The share of Te replaced by S is sought at which MgCd3Te2Se2 (Pm) has a density of 4.774 g/cm³ within 0.030 g/cm³. Each run is a MACE-MPA-0+D3(BJ) calculation in MACE 0.3.16. Runs can be performed at 0, 25, 50, 75 and 100 % and at no other setting.

A first run at 25 % yields 5.009 g/cm³.
The value is too high. With only one run, the direction is unknown, so 0 % is tried next and gives 5.108 g/cm³.
By a straight line through the last two results, the target lies at about 84 %. Run at the nearest setting, 75 %: 4.768 g/cm³.
The result is within the tolerance, so the search stops here, after three runs.